## Finding a target formation energy among crystals that contain aluminium

Our goal is a formation energy of −3.51 eV/atom, within 0.07 eV/atom, among 11 crystals that contain aluminium. We run r2SCAN in VASP 6.6.1 on one candidate at a time.

The following table gives the known mean atomic mass for each candidate.

```
candidate           mean atomic mass (u)
AlRh3 (P6_3/mmc)                    83.9
AlGa4InN6 (P3m1)                    42.1
TiAlRu2 (Heusler)                   69.2
Al2GaIn2As5 (R3m)                   72.8
AlGaIn2Te4 (I-42m)                 104.6
AlIn3O6 (R-3)                       46.7
AlIn5SbAs5 (Pm)                     91.5
TaAlCo6 (P-6m2)                     70.2
La2ScAl3O9 (P-3m1)                  36.5
Al4NiPt2Rh (Cmmm)                   82.5
AlGa6InN8 (P1)                      42.0
```

We can use a trend from earlier results here. For crystals that contain aluminium, those with a higher mean atomic mass mostly also have a higher formation energy.

For TaAlCo6, the first crystal we try, the result is −0.07 eV/atom.

The value is above the target, so we go to a lower mean atomic mass. La2ScAl3O9, with 36.5 u, gives −3.51 eV/atom.

This is the one we were looking for, found after two runs.